PBE calculations in ABINIT are run one candidate at a time to find which of 15 crystals of three elements has a band gap of 7.540 eV, within 0.200 eV. All calculations start from structures relaxed with LDA. Below, the known mean atomic mass is given for each candidate.

```
candidate          mean atomic mass (u)
ZnCdO2 (P-4m2)                       52
SiGe5N8 (I-4)                        36
LuInN2 (P3m1)                        79
TaNO (P2_1/c)                        70
TaNbN2 (Pmm2)                        75
SnPbBi2 (P-6m2)                     186
YInN2 (P3m1)                         58
GaPO4 (C222_1)                       27
ScInO3 (P6_3/mmc)                    42
Cd2TeSe (P3m1)                      108
TaWSi4 (Pmma)                        80
Al5GaN6 (R3)                         24
KHF2 (I4/mcm)                        20
Al3SbN4 (P-43m)                      32
GaAgTe2 (I-42d)                     108
```

Among crystals of three elements, a higher mean atomic mass has mostly gone with a smaller band gap in earlier results. The search uses this as a guide.

ZnCdO2 is the first candidate. Its band gap is 0.000 eV. KHF2 follows, as its mean atomic mass of 20 u is lower and the last result was too low. The result is 7.677 eV. The search is complete, since this crystal's result is within the tolerance.